Which of 9 crystals that contain titanium has a transverse speed of sound of 2.42 km/s, within 0.09 km/s? The transverse speed of sound is calculated with MACE-MPA-0 in MACE 0.3.16, one candidate at a time.

For each candidate, the mean nearest-neighbour distance from earlier calculations is as follows.

| candidate | structure | mean nearest-neighbour distance (Å) |
|---|---|---|
| TiAlFeCo | F-43m | 2.518 |
| TiTaC2 | P4/mmm | 2.195 |
| Ti2CrMo3N6 | P-31m | 2.123 |
| TiTaNb2Co8 | R3m | 2.505 |
| TiOsAs | P31m | 2.555 |
| Ti3Ta3Al2C4 | P3m1 | 2.265 |
| TiNb3O8 | Pmmm | 2.023 |
| Hf2Ti3CrN6 | P-6 | 2.026 |
| Zr6TiTe2 | P-62m | 2.864 |

The choice is guided by earlier results for crystals that contain titanium: where the mean nearest-neighbour distance is larger, the transverse speed of sound is mostly lower.

For TiTaC2, the first candidate, the result is 4.78 km/s.

Above the target. A larger mean nearest-neighbour distance is tried with Zr6TiTe2 (2.864 Å), which gives 2.38 km/s.

With this result the search is complete: this crystal meets 2.42 km/s.